Mo2SeS3 (single layer): the biaxial strain in its plane for a given band gap

Wanted is the biaxial strain in its plane at which the band gap of Mo2SeS3 (single layer) comes to 1.15 eV, give or take 0.02 eV. The answer comes from calculations with GFN1-xTB in tblite 0.8.0. Results can be obtained at -0.8, 0, +0.8 and +1.6 % only.

A first calculation at 0 % yields 1.27 eV. The result is too high, and one run cannot show the direction. So the next run is at +0.8 %, which gives 1.14 eV. This matches the target of 1.15 eV within the tolerance. The search stops here.